**Tuning the ionisation energy of Cu2O (Pn-3m) by thickness of a film with (111) faces**

For Cu2O (Pn-3m), we look for the thickness of a film with (111) faces that gives an ionisation energy of 5.681 eV, accepting a deviation of 0.020 eV. The runs are done with VASP at the PBEsol+U level. The calculations used structures that had first been relaxed with r2SCAN. Each run must use one of the settings 4.9, 7.3, 9.8 and 12.2 Å. Other settings are not available.

Run 1 is made at 7.3 Å. Result: 5.347 eV. The result lies below the target. Since one run gives no direction, we probe at 4.9 Å and get 5.687 eV. With this, the target of 5.681 eV is met within the tolerance, and the search stops.